Control of the formation energy of Al2InN3 (Cm) through the share of Al replaced by Ga

To find the share of Al replaced by Ga that gives Al2InN3 (Cm) a formation energy of -0.61 eV/atom within 0.03 eV/atom, I ran a series of PET-OMAD-S calculations with UPET. Only a fixed set of settings could be run, namely 0, 25, 50, 75 and 100 %.

I began at 25 %, which gave -0.81 eV/atom.
Too low a value and no indication of direction led to a second run, at 50 %, which yielded -0.67 eV/atom.
The direction was correct, the distance not. At 75 %, further along, the result was -0.52 eV/atom.
The search ended without a match. The target of -0.61 eV/atom falls between the results for the neighbouring settings 50 % and 75 %, but both lie outside the tolerance. I report 50 % as the closest, at -0.67 eV/atom, and linear interpolation places the target near 60 %.